In this example, the question is at which pressure the lattice parameter a of Lu4PdGe8 (Pmm2) reaches 3.7955 Å, within 0.0050 Å. To answer it, we run calculations with PBEsol in GPAW. Keep in mind that runs can only be done at the following settings: 0, 2.5, 5 and 10 GPa.

At 0 GPa, the first run comes out at 3.8915 Å.
So far the value is too high. Since pressure usually shortens the lattice parameters, the next setting should lie on the side this points to, so we try 2.5 GPa. It gives 3.8631 Å.
Using a straight line through the two latest results, the estimate is about 8.5 GPa. The closest setting we can use is 10 GPa, and it yields 3.7928 Å.
We are now within the tolerance, which ends the search after three runs.